Calculations with PBEsol+DMFT in w2dynamics 1.1.5 on the bands of Quantum ESPRESSO 7.5 are used to search 13 crystals of space group R-3m. The target is a maximum instantaneous d-shell moment of 1.511 μB, with a tolerance of 0.030 μB. One candidate is calculated at a time. A prior relaxation with r2SCAN provided the crystal structures. The DMFT results are for the paramagnetic state at 600 K. The maximum lasting d-shell moment of each candidate is known from earlier calculations. The values are listed below.

| candidate | max. lasting moment of a d shell (μB) |
|---|---|
| V2AlC | 0.214 |
| Hf2Al3Rh | 0.036 |
| TaNiSi4 | 0.015 |
| MoGeO2 | 0.134 |
| ScTiN2 | 0.085 |
| HfNb3O8 | 0.799 |
| Mn4C3O | 2.904 |
| Ta3Mo2 | 0.040 |
| Ba2HfNbO6 | 0.313 |
| Ti3Mo2 | 0.168 |
| PdPt | 0.096 |
| TaVC2 | 0.174 |
| BaPd4O8 | 1.427 |

Among crystals of space group R-3m, a larger maximum lasting d-shell moment mostly goes with a larger maximum instantaneous d-shell moment. We use this to guide the search. A first calculation, for ScTiN2, gives a maximum instantaneous d-shell moment of 1.382 μB. Too low. We move to a larger maximum lasting d-shell moment and select Ba2HfNbO6, with 0.313 μB. There the value is 1.488 μB. With this result the target is met. The search ends here.